Among 10 films with (11-20) faces, we look for an electron affinity of 4.380 eV, to within 0.070 eV, running PW91 in GPAW for one candidate after another. Relaxation of the structures had been done with PBEsol ahead of these runs. From earlier calculations, each candidate has a known band gap:

| candidate | crystal structure | film | band gap (eV) |
|---|---|---|---|
| ScGaN2(11-20) | P3m1 | 8.4 Å | 1.9 |
| Al2SbP(11-20) | R3m | 4.1 Å | 1.9 |
| Ga2InAs2P(11-20) | P3m1 | 6.1 Å | 0.4 |
| CdS(11-20) | wurtzite | 10.3 Å | 1.8 |
| BaCaF4(11-20) | R-3m | 6.2 Å | 5.2 |
| Ga2PN(11-20) | P3m1 | 5.3 Å | 1.1 |
| ZnCd2Te3(11-20) | P3m1 | 6.7 Å | 1.7 |
| GeTe(11-20) | R3m | 8.3 Å | 0.6 |
| Zn2SeS(11-20) | R3m | 5.8 Å | 2.2 |
| GaInSbP(11-20) | R3m | 8.4 Å | 0.9 |

Earlier results for films with (11-20) faces show that those with a larger band gap mostly have a smaller electron affinity. This guides the choice. With Zn2SeS(11-20) as the starting point, the result is 3.654 eV. Below target, so the search moves to a smaller band gap: Ga2PN(11-20) at 1.1 eV gives 4.370 eV. This is the crystal that was looked for. It meets 4.380 eV, and the search needed two runs.